The aim is to find the share of Au replaced by Sn at which In5Ag4Au3 (Cm) has a mean nearest-neighbour distance of 2.8885 Å, to within 0.0070 Å. Calculations were performed with PBE using CP2K. Results exist for the settings 0, 33.3, 66.7 and 100 % only. Intermediate settings were not computed.

Starting at 66.7 %, the value obtained is 2.9404 Å. The value is higher than required. A second run, at 100 %, is needed to see which way it changes, and it gives 2.9764 Å. From the last two points, a linear estimate puts the target at roughly 19 %. The nearest setting is 33.3 %, where the result is 2.8864 Å. The result is close enough to 2.8885 Å, so no further runs are needed. The search took three runs.